## Screening of films that contain bismuth for a chosen work function

The task was to identify, among 10 films that contain bismuth, a crystal with a work function of 3.979 eV ± 0.050 eV. I calculated candidates one by one using PBE in VASP.

From earlier calculations I already have the mean nearest-neighbour distance for every candidate, as shown in the following table.

```
candidate          crystal structure                    film  mean nearest-neighbour distance (Å)
AlGaBiSb(11-20)                  R3m                   6.7 Å                                 2.72
LuBi(001)                  rock salt                   6.2 Å                                 3.10
NaBi(110)                     P4/mmm                   9.7 Å                                 3.28
Mn2BiSb(11-20)                 P-6m2                   4.2 Å                                 2.68
Ba2InBi(010)                    Amm2                  10.6 Å                                 3.36
Bi4Te3(11-20)                   R-3m                  11.1 Å                                 3.03
In2SnBi3(100)                      –  9 Å, In at the surface                                 3.16
TlBi2(11-20)                  P6/mmm                  14.4 Å                                 3.28
GeBi2Te2S2(10-11)               R-3m                   3.5 Å                                 2.66
InBi(100)                          –  7 Å, Bi at the surface                                 3.25
```

Earlier results for films that contain bismuth show that those with a larger mean nearest-neighbour distance mostly have a smaller work function. I use this to guide the choice.

I began with NaBi(110), whose work function I calculated as 3.108 eV. The result is below the target. Next came AlGaBiSb(11-20), with a smaller mean nearest-neighbour distance of 2.72 Å, which gave 4.502 eV. The result is above the target. Next came Bi4Te3(11-20), with a larger mean nearest-neighbour distance of 3.03 Å, which gave 4.240 eV. To bring the value down, I picked In2SnBi3(100), with a larger mean nearest-neighbour distance (3.16 Å), and got 4.105 eV. Since the value exceeds the target, I took InBi(100), whose mean nearest-neighbour distance is larger at 3.25 Å. The result was 3.967 eV. This is the crystal the search was meant to find, and no further candidates need checking.